Among 9 sulfur-doped crystals, one is sought whose change in volume per atom lies within 0.20 % of 3.44 %. Candidates are calculated one after the other, using MACE-MPA-0+D3(BJ) in MACE 0.3.16. For each candidate, the distance to the site's neighbours is known from earlier calculations. The values follow.

| candidate | crystal structure | defect | mean distance to neighbours (Å) |
|---|---|---|---|
| KMg3ZnAsO3 | Amm2 | S-doped, cell of 36 atoms | 2.8150 |
| AlN | wurtzite | S-doped, cell of 48 atoms | 2.2294 |
| As2Se3 | C2/m | S-doped, cell of 30 atoms | 2.5227 |
| AlInO3 | R32 | S-doped, cell of 40 atoms | 2.2726 |
| YAl3N4 | P3m1 | S-doped, cell of 32 atoms | 2.2701 |
| Sc5AlN6 | P2/m | S-doped, cell of 24 atoms | 2.3792 |
| KBr | R-3m | S-doped, −2.4% biaxial strain in the (111) plane, cell of 32 atoms | 3.0750 |
| MgZn4CdO6 | P3m1 | S-doped, cell of 36 atoms | 2.2979 |
| Te6Br2O11 | Cmcm | S-doped, cell of 38 atoms | 3.5011 |

Earlier data on sulfur-doped crystals link the distance to the site's neighbours to the change in volume per atom. A larger distance to the site's neighbours there mostly means a smaller change in volume per atom. This directs the search. The first candidate is S-doped KMg3ZnAsO3. Its change in volume per atom comes out at 0.82 %. This is too low. A crystal with a smaller distance to the site's neighbours is next: S-doped AlInO3, with 2.2726 Å. It gives 3.04 %. The value falls short. Moving to a smaller distance to the site's neighbours, the next candidate is S-doped AlN (2.2294 Å). It gives 3.38 %. This crystal is the one sought. The search ends.